## Search among crystals of four elements for a wanted Young's modulus

Question: which of 13 crystals of four elements has a Young's modulus of 255 GPa, within 9 GPa? The Young's modulus is calculated for one candidate at a time with MACE-MPA-0+D3(BJ) in MACE.

Candidates and their volume per atom from prior calculations:

```
candidate            volume per atom (Å³)
Sc2HfSiO7 (Cm)                     13.085
Na2TaNbO6 (P4/m)                   12.103
LiMg2AlSe4 (I-42m)                 24.287
YAlGaN3 (P2_1)                     12.733
KTiCuN2 (P-4m2)                    15.639
BaLi2Ta2O7 (I4/mmm)                12.305
Ti4SN4O (Cm)                       16.756
In2GeSnO7 (Cm)                     13.998
CdHg4Te4S (Imm2)                   33.116
AlInSeS (Pm)                       25.670
Mg2GeSnO6 (R3)                     10.474
K2PtI3Br (Amm2)                    38.977
Rb2ZnNiCl6 (P-3m1)                 25.256
```

Among crystals of four elements, those with a larger volume per atom have mostly had a lower Young's modulus in earlier results. The choice follows this trend.

1. First candidate: Sc2HfSiO7, with a Young's modulus of 115 GPa.
2. Being below the target, this result points to a crystal with a smaller volume per atom. Mg2GeSnO6, whose volume per atom is 10.474 Å³, gives 254 GPa.

The target was 255 GPa, and this crystal meets it. Search stopped after two runs.